Target: a volume per atom of 24.22 Å³ for In3Sb3Te8Se (Cm), with a tolerance of 0.40 Å³. The setting to vary is the share of Te replaced by S, and the calculations use PBE+D3 in SIESTA. We can only run the calculations at 0, 37.5, 50, 75 and 100 %.

At 0 %, the first result is 31.64 Å³. The value from the first run, made at the extreme setting, is too high. With only one direction left, we take 37.5 % next. The result is 28.66 Å³. From the last two runs, a linear estimate points to 93 %. Rounding to the nearest available setting, we run at 100 % and obtain 24.09 Å³. This meets the target of 24.22 Å³ within the tolerance. The search is complete.